### Finding a crystal with a given minimum direct gap among crystals that contain arsenic

Goal: a minimum direct gap of 2.0 eV (tolerance 0.1 eV) among 14 crystals that contain arsenic. Method: PBEsol in GPAW 26.7.0 with local orbitals, one candidate per run. The crystal structures were relaxed beforehand with r2SCAN.

The table below lists the mean atomic mass of each candidate, which was already known.

```
candidate,structure,mean atomic mass (u)
In4AsP3,Cm,78.4
AlAs,zinc blende,51.0
Ga2InAsP2,I-4m2,65.2
BAs,zinc blende,42.9
GeAs2Te2S2,Cm,77.4
KAs4ClO6,P6/mmm,39.2
KAs4IO6,P6/mmm,46.8
AlAsS4,I-4,38.4
InAsS4,I-4,53.0
NaBeAs,P6_3/mmc,35.6
CaBe2As2,P-3m1,41.6
KAs4BrO6,P6/mmm,42.9
Sc2In2As3F3,C2,60.1
GaAsS4,I-4,45.5
```

Earlier results for crystals that contain arsenic show that those with a higher mean atomic mass mostly have a smaller minimum direct gap. I use this to guide the choice.

I began with KAs4BrO6, whose minimum direct gap I calculated as 3.1 eV. Since the value exceeds the target, I took Sc2In2As3F3, whose mean atomic mass is higher at 60.1 u. The result was 0.3 eV. The two latest results, joined by a straight line, point to a mean atomic mass of roughly 49.7 u. I chose AlAs, whose mean atomic mass of 51.0 u is closest, and got 1.9 eV. For AlAs I obtained 1.9 eV, which meets the target. In total I needed three runs.